Which of 9 crystals of space group Pm-3m has a Debye temperature of 222.1 K, within 10.0 K? The Debye temperature is calculated with BEEF-vdW in VASP, one candidate at a time.

Each candidate comes with a known mean atomic mass:

\begin{tabular}{lr}
\hline
candidate & mean atomic mass (u) \\
\hline
Ca3SiO & 32.9 \\
Hf3CdN4 & 88.0 \\
Pt4Se3S & 131.2 \\
MgHf3N4 & 77.0 \\
Pt4SeS3 & 119.4 \\
Y3AlO & 61.9 \\
Y3GaO & 70.5 \\
TaV3C4 & 47.7 \\
Y3InO & 79.5 \\
\hline
\end{tabular}

For crystals of space group Pm-3m, earlier results show that the Debye temperature is mostly lower when the mean atomic mass is higher, so the next candidate is chosen with that in mind.

Pt4Se3S comes first. Its Debye temperature is 205.5 K.

That lies below the target. Choosing a lower mean atomic mass leads to Hf3CdN4, at 88.0 u, which gives 488.6 K.

By a straight line through the last two results, the target lies at a mean atomic mass of roughly 128.7 u. Next is Pt4SeS3 (119.4 u), with a result of 217.1 K.

This crystal meets the target within the tolerance, which ends the search.